The aim is to find, among 11 crystals of space group F-43m, one with a minimum direct gap of 0.69 eV (tolerance 0.10 eV). Candidates are calculated one by one using LDA in GPAW. The calculations use structures previously relaxed with a different method, PBEsol.

Known values of mean atomic mass for all candidates:

```
candidate   mean atomic mass (u)
Ga2AsP                     61.34
MgZnAl4O8                  23.26
GeSnO4                     42.56
ZnGa4CdO8                  41.76
SrCaHfSnO6                 52.09
MgAl4CdO8                  26.62
TiGeO4                     30.75
InAlSb2                    96.33
MgAl4HgO8                  32.92
Ga4CdSnO8                  45.57
BaCaHfSnO6                 57.06
```

Earlier work on crystals of space group F-43m suggests that their mean atomic masses and minimum direct gaps mostly move in opposite directions, a higher mean atomic mass going with a smaller minimum direct gap. That guided the selection here. Starting with SrCaHfSnO6, the calculated minimum direct gap is 3.80 eV. Too high. Moving to a higher mean atomic mass, the search takes InAlSb2, at 96.33 u, which returns 0.33 eV. The value is below the target, so Ga2AsP is chosen for its lower mean atomic mass of 61.34 u. Its result is 0.91 eV. The search ended without a match. On the results gathered and the rule that guided the search, the wanted crystal should have a mean atomic mass between 61.34 u and 96.33 u, but none of the untried candidates falls in that range. The closest result was that of Ga2AsP, at 0.91 eV.